## Finding a crystal with a chosen elastic constant C11 among crystals of the Cu3Au type

We search 10 crystals of the Cu3Au type for an elastic constant C11 of 102.34 GPa, allowing 10.00 GPa either way. One candidate at a time, the elastic constant C11 is calculated with optB88-vdW in VASP.

Earlier calculations provide the mean nearest-neighbour distance of every candidate, as listed here.

| candidate | mean nearest-neighbour distance (Å) |
|---|---|
| NbIr3 | 2.784 |
| YGa3 | 3.024 |
| MgAg3 | 2.925 |
| YIn3 | 3.282 |
| Fe3As | 2.606 |
| TiNi3 | 2.546 |
| YPb3 | 3.450 |
| FeIr3 | 2.711 |
| TiCu3 | 2.671 |
| HfIr3 | 2.808 |

When choosing among crystals of the Cu3Au type, it helps that a larger mean nearest-neighbour distance has mostly gone with a lower elastic constant C11 in earlier results for such crystals. We let this guide the search. The search opens with TiNi3, whose calculated elastic constant C11 is 286.88 GPa. The value lies above the target, so we turn to MgAg3, whose mean nearest-neighbour distance of 2.925 Å is larger. It comes out at 105.05 GPa. This crystal matches the target of 102.34 GPa, so the search ends after two runs.